Using r2SCAN+rVV10 in the unnamed code, we calculate the elastic constant C44 of 8 crystals that contain antimony one after the other until one reaches 46 GPa within 1 GPa. For each candidate, the formation energy is already known from previous calculations. The table collects these values.

\begin{tabular}{lrr}
\hline
candidate & structure & formation energy (eV/atom) \\
\hline
AlGaSbAs & R3m & -0.350 \\
InGe2SbS5 & P3m1 & -0.410 \\
Bi5Sb3 & R3m & -0.002 \\
Sb2Te2S & R3m & -0.161 \\
SrSb2O6 & P-31m & -2.136 \\
PbSb2O6 & R3 & -1.332 \\
ScPb2SbO6 & P4/mmm & -2.075 \\
SnSb2O6 & R3 & -1.374 \\
\hline
\end{tabular}

The choice of the next candidate follows a trend seen in earlier results for crystals that contain antimony: a higher formation energy mostly comes with a lower elastic constant C44.

A first calculation, for InGe2SbS5, returns 19 GPa. The value lies below the target. We therefore choose SnSb2O6, with a lower formation energy of −1.374 eV/atom, and obtain 24 GPa. Since the result falls short of the target, the next candidate has a lower formation energy. We take SrSb2O6 (−2.136 eV/atom) and find 45 GPa. The result meets the target of 46 GPa, so this crystal is the one sought.